This entry records a search for the biaxial strain in the (001) plane at which AlP (zinc blende) has a birefringence of -0.0221, to within 0.0020. All runs use RPBE in VASP. The accessible settings are limited to 0, +0.75, +1.5 and +2.25 %, and the answer is therefore confined to these values.

At 0 %, the result was 0.0000. Because the first run was made at the extreme setting and its result was too high, the search can proceed in one direction only. The run at +1.5 % followed and gave -0.0265. With the target between the values at 0 % and +1.5 %, the intermediate setting +0.75 % was tried. It gave -0.0141. The target of -0.0221 is bracketed by the results for +0.75 % and +1.5 %, which are neighbours among the available settings. Both miss the tolerance, so no setting is accepted. The result for +1.5 % is the closest, at -0.0265. By linear interpolation the target would be reached at about +1.23 %.